# Candidate search for a specified band gap among crystals that contain lutetium

Among 11 crystals that contain lutetium, a crystal with a band gap of 1.609 eV, within 0.200 eV, was sought. Candidates were calculated one after another using PBE in CP2K 2026.2. The following values of volume per atom, one per candidate, came from earlier calculations.

| candidate | structure | volume per atom (Å³) |
|---|---|---|
| Lu2TaNbO8 | P2 | 12.15 |
| La2LuAl3O9 | Cmmm | 10.76 |
| Lu2Y2S3O3 | C2 | 20.19 |
| LaLuTl2S4 | C2/m | 27.84 |
| LuAlO3 | P6_3/mmc | 11.60 |
| LuScF6 | P2/m | 13.41 |
| LuYBiSb | R3m | 30.15 |
| LuScInN3 | Imm2 | 12.79 |
| LuRh3B | Pm-3m | 14.62 |
| LuTl3 | Cu3Au type | 27.34 |
| LuAl2GaO6 | R3 | 10.28 |

In earlier results for crystals that contain lutetium, a smaller band gap was mostly found where the volume per atom was larger. This trend guided the search. For the first candidate, LuScF6, the calculated band gap was 4.959 eV. The value was too high. The search moved to a larger volume per atom with LaLuTl2S4 (27.84 Å³), which gave 1.635 eV. The tolerance was met with this crystal, and the search ended.